**Matching a target electron affinity within a set of films that contain yttrium**

Among 12 films that contain yttrium, we look for one with an electron affinity of 3.5 eV within 0.1 eV, calculating the electron affinity with PBEsol in VASP for one candidate at a time. The following table shows the band gap of each candidate, taken from earlier calculations.

| candidate | crystal structure | film | band gap (eV) |
|---|---|---|---|
| YAl2InN4(11-20) | R3m | 6.3 Å | 0.524 |
| NaYS2(11-20) | R-3m | 9.8 Å | 1.814 |
| Y3AlO6(010) | Cm | 6.9 Å | 3.089 |
| La3YO6(11-20) | P3m1 | 5.8 Å | 2.550 |
| Y2ScAlN4(11-20) | R3m | 8.1 Å | 0.517 |
| YNbO4(001) | P2_1 | 5.3 Å | 2.377 |
| YCrO3(001) | Pnma | 5.2 Å | 0.510 |
| YAlN2(11-20) | P3m1 | 3.5 Å | 1.818 |
| YWN3(001) | C2/c | 5.8 Å | 1.656 |
| Y2Al4Ga3N9(010) | – | 14 Å, Y at the surface | 1.144 |
| Ba2YTaO6(110) | Fm-3m | 11.9 Å | 2.471 |
| CaYAsS(110) | P4/mmm | 5.7 Å | 0.673 |

The choice follows a trend from earlier results for films that contain yttrium: where the band gap is larger, the electron affinity is mostly smaller. Our first calculation, for Y2Al4Ga3N9(010), gives an electron affinity of 1.8 eV. To bring the result up, we take a crystal with a smaller band gap, namely YCrO3(001) at 0.510 eV. Its result is 3.5 eV. With this value within the tolerance, the search has found its crystal after two runs.